We search 13 crystals of three elements for a band gap of 0.5 eV, within 0.1 eV. Candidates are calculated one by one with PW91 in GPAW. All crystal structures had been relaxed with LDA before these calculations. The table gives the known mean atomic mass of each candidate.

```
candidate  structure  mean atomic mass (u)
Hf2Al3Au        R-3m                 105.8
LaScO3          P3m1                  46.4
MgZnSe2          R3m                  61.9
GaIn3Te4       I-42m                 115.6
SiPb2N4           Pm                  71.2
Zn2GeS4        I-42m                  47.4
TaNbC2        P4/mmm                  74.5
Al4CuRh         I422                  45.7
ZnSnP2         I-42d                  61.5
HfTiC2        P6_3mc                  62.6
SiC2N4            Pm                  15.4
LaLuO3          P3m1                  72.4
AlGa2N3       P6_3mc                  34.7
```

Earlier results for crystals of three elements link the two properties: a higher mean atomic mass usually means a smaller band gap. We use this to choose. First comes TaNbC2, with a result of 0.0 eV. Since the value is too low, the next candidate has a lower mean atomic mass. That is HfTiC2, with 62.6 u. Its result is 0.5 eV. That matches the target of 0.5 eV. The search ends here.